The target was a net spin moment per atom of 1.274 μB, within 0.005 μB, for Co8PdRu (P2/m), to be reached by choosing the biaxial strain in the (010) plane. The calculations were done with PBEsol in SIESTA. The calculations could be set up only at the following settings: -3, -2, -1 and 0 %.

The first run, at 0 %, gave 1.337 μB. The value from the first run, made at the edge of the available settings, was too high. This left settings on one side only. -2 % came next and gave 1.274 μB. Since this lay within the tolerance, the search was complete.